Calculations with PBE, performed in GPAW, are used to find the thickness of a film with (101) faces at which Hf2Ga (I4/mcm) has a mean nearest-neighbour distance of 2.7786 Å, allowing a deviation of 0.0002 Å. Calculations are available only at the settings 4.2, 6.2, 8.3 and 10.4 Å.

The first run, at 4.2 Å, gives 2.8047 Å.

First run: extreme setting, value too high. Only the settings on one side remain, so 6.2 Å comes next. Result: 2.7787 Å. This meets the target of 2.7786 Å within the tolerance, and the search concludes after two runs.